Task: find the biaxial strain in the (001) plane at which the density of KLaC2O6 (Cm) reaches 3.577 g/cm³, within 0.009 g/cm³. Calculations with AM05 in SIESTA. Runs are available only at -1.5, 0, +1.5 and +3 %.

First run at 0 % gives 3.636 g/cm³. +1.5 % was chosen next because stretching a crystal usually lowers its density and the value so far is too high. It gives 3.576 g/cm³. The result is close enough to 3.577 g/cm³. Search ends. Exactly 3.577 g/cm³ would lie near +1.48 %, interpolating between the runs.